I search 11 crystals that contain niobium for a minimum direct gap of 1.52 eV ± 0.20 eV, calculating one candidate after another with PBEsol0 in VASP. The crystal structures were relaxed beforehand with PBE. Below, I list the known mean atomic mass of every candidate.

| candidate | structure | mean atomic mass (u) |
|---|---|---|
| KNbO3 | Amm2 | 36.0 |
| K2NaNb3O9 | P3m1 | 34.9 |
| Li2TaNbS6 | R3 | 48.0 |
| KNbO3 | R3m | 36.0 |
| Ta3NbO10 | Amm2 | 56.8 |
| Li2TaNbO6 | R3 | 38.4 |
| Li2TaNbSe6 | R3 | 76.2 |
| TaNbO5 | Cm | 50.6 |
| K2NaNb3S9 | P3m1 | 44.6 |
| KNbCu2Se4 | Ama2 | 71.9 |
| K2NaNb3Se9 | P3m1 | 72.7 |

Among crystals that contain niobium, a higher mean atomic mass has mostly gone with a smaller minimum direct gap in earlier results. This guides which candidate I try next.

1. I start with Ta3NbO10, which gives 4.80 eV.
2. That is too high, so I turn to a crystal with a higher mean atomic mass: Li2TaNbSe6, at 76.2 u. It gives 1.45 eV.

This is the crystal I was looking for, so the search ends here.